The aim was to find which of 10 crystals that contain arsenic had an effective electron mass of 0.10 mₑ, within 0.01 mₑ. The effective electron mass was calculated with PBEsol+D3(BJ) in GPAW, one candidate at a time. The geometries used here came from an earlier relaxation with PBE.

Earlier calculations had already given the band gap of every candidate. These values were as follows.

| candidate | structure | band gap (eV) |
|---|---|---|
| Al2Ga2InAs4P | Cm | 0.65 |
| AlGaSbAs | I2_12_12_1 | 0.54 |
| Au2BiAsO8 | C2 | 1.13 |
| AlIn2As2P | Cm | 0.40 |
| Ga2AsP | Cm | 0.80 |
| ZnGeAsP | I2_12_12_1 | 0.52 |
| SrMg2As2 | P-3m1 | 1.29 |
| Al2In2SbAs2P | C2 | 0.48 |
| GaAl3As4 | Pm | 1.00 |
| MgSiAs2 | Pna2_1 | 1.34 |

Earlier results for crystals that contain arsenic had shown that those with a larger band gap mostly had a larger effective electron mass. This guided the choice of candidates.

AlIn2As2P was calculated first and gave 0.04 mₑ.

The value lay below the target. Al2In2SbAs2P, with a larger band gap of 0.48 eV, was calculated next and gave 0.05 mₑ.

A linear estimate from the last two results placed the target near a band gap of 0.88 eV. The closest remaining candidate was Ga2AsP, at 0.80 eV, which gave 0.05 mₑ.

A result that low called for a larger band gap. The next candidate, GaAl3As4, with a band gap of 1.00 eV, gave 0.10 mₑ.

This was the crystal that had been looked for, and the search ended.